This section follows a search for the strain along [010] under uniaxial stress that gives Li2BeSiO4 (Pc) a band gap of 6.792 eV, within 0.007 eV, the band gap being calculated with rSCAN in GPAW. It should be said that the structures were not relaxed in these calculations but had been relaxed beforehand with PBEsol. Only the settings 0, +0.75, +1.5 and +2.25 % are open to calculation, which means that the value in question has to be located within this fixed set.

We begin at +1.5 %, where the calculation gives 6.744 eV.

This is too low, and since a single run does not show which way to go, a second run is made at +0.75 %. It gives 6.789 eV.

With this value inside the tolerance, the search comes to an end.